Pressure needed to reach a target lattice parameter a for YAl2Si2 (P-3m1)

Sought here is the pressure that gives YAl2Si2 (P-3m1) a lattice parameter a of 4.115 Å within 0.006 Å. The values come from PBE in Quantum ESPRESSO 7.5. Sampling is restricted to 0, 2, 4, 6 and 8 GPa, with nothing in between.

A first calculation at 0 GPa returns 4.207 Å.

The value so far is too high. Since pressure usually shortens the lattice parameters, the next run moves to 4 GPa, which gives 4.142 Å.

By a linear estimate, the target lies at about 5.7 GPa. Running at the nearest setting, 6 GPa, yields 4.114 Å.

This falls within the tolerance, so the search for 4.115 Å ends with three runs.

The table gives every run in order of execution.

| pressure (GPa) | a (Å) |
|---|---|
| 0 | 4.207 |
| 4 | 4.142 |
| 6 | 4.114 |